### Finding the right strain along [001] under uniaxial stress for the mean nearest-neighbour distance of NaLaTi2O6 (I-42m)

The mean nearest-neighbour distance of NaLaTi2O6 (I-42m) should come to 2.076 Å, within 0.001 Å. The question is which strain along [001] under uniaxial stress achieves this, and PBE calculations in CP2K settle it. The calculations could be run only at -2.25, -1.5, -0.75 and 0 %.

The search begins at 0 %, which gives 2.078 Å. The value stands too high at this point. Because stretching a crystal usually moves its atoms apart, the right move is clear. The search goes to -0.75 %. There it finds 2.073 Å. No setting hits the target. The results for -0.75 % and 0 %, two neighbouring settings, bracket 2.076 Å. Both miss by more than the tolerance. The nearest is 0 %, which gives 2.078 Å. Drawing a straight line between the two results puts the target at roughly -0.30 %.